**Search over biaxial strain in the (001) plane for the density of RuSi (CsCl type)**

At which biaxial strain in the (001) plane does the density of RuSi (CsCl type) reach 8.595 g/cm³, within 0.020 g/cm³? Calculations with PBE in Quantum ESPRESSO 7.5 answer this. Runs are available only at -1, 0, +1 and +2 %.

The search starts at +1 %, which gives 8.356 g/cm³. It is known that stretching a crystal usually lowers its density. The value so far being too low, -1 % was chosen next and gave 8.603 g/cm³.

The target of 8.595 g/cm³ is met within the tolerance, and the search is complete. Interpolating between the runs places exactly 8.595 g/cm³ at about -0.94 %.